## Worked example: the pressure at which Cd2Sn2TeS3 (Pmmm) reaches a given lattice parameter c

At what pressure does the lattice parameter c of Cd2Sn2TeS3 (Pmmm) reach 7.9235 Å, to within 0.0070 Å? We answer this with calculations using WC in SIESTA. Runs are available at 0, 1, 2, 3 and 4 GPa only, so the answer must be sought among these settings.

We begin at 0 GPa and obtain 8.0616 Å. It is known that pressure usually shortens the lattice parameters. With the present result too high, that points us towards 1 GPa, and the calculation there gives 8.0212 Å.

The straight line through the last pair of points crosses the target at about 3.4 GPa, so the next run is at 3 GPa, the nearest setting. It yields 7.9522 Å. A straight line through the last two runs reaches the target at about 3.8 GPa. The nearest available setting is 4 GPa, which gives 7.9198 Å. The value is now close enough to 7.9235 Å, and no further runs are needed.

For reference, the following table gathers every run made in this exercise, in the order performed.

| pressure (GPa) | c (Å) |
|---|---|
| 0 | 8.0616 |
| 1 | 8.0212 |
| 3 | 7.9522 |
| 4 | 7.9198 |